This section looks for a crystal among 9 crystals of four elements whose Debye temperature is 393.85 K, within 10.00 K. Candidates are calculated one after another with PBEsol in the unnamed code. Earlier calculations give the volume per atom for every candidate, as listed here.

| candidate | structure | volume per atom (Å³) |
|---|---|---|
| YScInN3 | I4mm | 12.77 |
| AlGa5As3N3 | Pm | 16.24 |
| NaLiNb2O6 | R3 | 11.91 |
| AlGa2Sb2As | C222_1 | 26.57 |
| Ti2Co3PtIr2 | C2/m | 12.84 |
| AlGa2In2Sb5 | R3m | 31.09 |
| YSc2In2N5 | P1 | 12.36 |
| K2TaBiO6 | P4/mmm | 13.60 |
| TiTaIrMo | F-43m | 15.39 |

Earlier results for crystals of four elements show that those with a larger volume per atom mostly have a lower Debye temperature. This guides the choice of candidates.

First in line is AlGa2In2Sb5, with a Debye temperature of 224.88 K. Too low. The search turns to AlGa5As3N3, whose volume per atom of 16.24 Å³ is smaller, and finds 402.01 K. That makes it the crystal sought, and the search stops after two runs.